The aim is a density of 2.921 g/cm³ for Al2SeS (R3m), within 0.020 g/cm³, by changing the pressure. Each setting was calculated with MACE-MPA-0+D3(BJ), using MACE 0.3.16. Since the calculations can only be done at 0, 1.5, 3 and 4.5 GPa, the question really comes down to which of these settings gets closest.

The first run, at 3 GPa, gives 3.216 g/cm³. The current result is too high, and pressure raises the density. Putting those two together, the next setting to try was 0 GPa. It gave 2.932 g/cm³. This is close enough to the target of 2.921 g/cm³, and the search ends after two runs.